For Si9Ge3N16 (P1), we look for the biaxial strain in the (100) plane at which the density equals 3.700 g/cm³ within 0.005 g/cm³. Each run uses PET-OMat-S in UPET. The calculations cover only the settings -1.5, -1, -0.5 and 0 %.

A first calculation at 0 % returns 3.689 g/cm³.

So far the value is too low. Given that stretching a crystal usually lowers its density, the search turns to -0.5 %, where the calculation yields 3.716 g/cm³. Between the neighbouring settings -0.5 % and 0 % the result passes the target of 3.700 g/cm³, but neither of them lands within the tolerance. The nearest result belongs to 0 % and equals 3.689 g/cm³. A straight line through both results meets the target at roughly -0.20 %.